Here we have 15 crystals that contain gallium, and we want the one whose volume per atom is 17.872 Å³, within 0.700 Å³. We'll compute volume per atom candidate by candidate with PBE in the unnamed plane-wave code.

Here's the mean atomic mass of each candidate, which we already know:

```
candidate	structure	mean atomic mass (u)
Ga2PdTe2	P4mm	100
GaC2	P4/nmm	31
Ga3AlAs4	P-4m2	67
Al3Ga3N2	P3m1	40
Ga2Cl3	Pn-3m	49
Ga2B3As5	I-4m2	55
Ga3O2	Fmm2	48
GaSi3S2	Cmmm	36
GaW2	fluorite	146
GaCu6Si	P1	60
Zn2Ga2O3	P-3m1	45
GaSbTeSe2	P-6m2	95
Al2GaP2	P4mm	37
Ga2Tl	P6_3/mmc	115
Ga3InN4	Pm-3m	48
```

For crystals that contain gallium, a higher mean atomic mass has mostly gone with a larger volume per atom in earlier results, so that's a useful guide here.

1. We start with Ga3O2, and its volume per atom comes out at 16.161 Å³.
2. Too low. Next is Ga2B3As5, whose mean atomic mass is higher at 55 u, and it gives 17.428 Å³.

That's within the tolerance of the target, so we have found our crystal.